Finding the share of Ti replaced by Ge that gives TiO2 (Fd-3m) the wanted mean nearest-neighbour distance

For TiO2 (Fd-3m), we look for the share of Ti replaced by Ge at which the mean nearest-neighbour distance comes to 1.7789 Å, allowing 0.0040 Å either way. We use PBEsol in VASP for each calculation. Only the settings 0, 25, 50, 75 and 100 % can be used for the runs, so we have to pick from this list.

We start at 0 % and get 1.8065 Å.

Here is what we know so far: the first run used the end of the range, and its value is too high. The remaining settings all lie on one side of it. Trying 25 % next, we get 1.7761 Å. That is close enough to the target of 1.7789 Å, so the search stops here after two runs.